The question is which pressure gives BaSnSO2 (P4/mmm) a volume per atom of 17.882 Å³, with a tolerance of 0.050 Å³. SevenNet-l3i5 calculations in SevenNet 0.13.0 settle it. The choice is limited to 0, 1.5, 3 and 6 GPa, since calculations are possible at these settings and at no others.

The first run, at 0 GPa, gives 18.453 Å³. It is known that pressure lowers the volume per atom. Because the current value is too high, the next run used 3 GPa and obtained 17.882 Å³. That result is within the tolerance, and the search stops after two runs.